We searched 10 crystals that contain zinc for one with an elastic constant C33 of 174.47 GPa (within 5.00 GPa). Candidates were calculated one after another with SevenNet-l3i5 in SevenNet.

Earlier calculations had given the mean nearest-neighbour distance for every candidate, as shown in the following table.

| candidate | structure | mean nearest-neighbour distance (Å) |
|---|---|---|
| Mg3ZnSe4 | P4/mmm | 2.7161 |
| MnZnO2 | P3m1 | 2.0254 |
| Mn3ZnCd2Te6 | P312 | 2.9328 |
| ZnCuO2 | I4_1/amd | 2.1302 |
| ZnSnAs2 | I-42d | 2.5406 |
| Zn5Te4Se | I-4m2 | 2.6274 |
| MgZnF4 | P-42_1m | 2.0233 |
| MgZnGeSnO6 | R3 | 1.9711 |
| Sc2ZnSi | P4/mmm | 2.8398 |
| ScZnInO4 | R3m | 2.0540 |

Earlier results for crystals that contain zinc showed that those with a larger mean nearest-neighbour distance mostly have a lower elastic constant C33. This guided the choice of candidates.

The first candidate was MgZnGeSnO6, and its elastic constant C33 came out as 197.50 GPa. Since the result was too high, we chose ZnCuO2, with a larger mean nearest-neighbour distance (2.1302 Å). Its result was 173.04 GPa. So this was the crystal in question, found after two runs.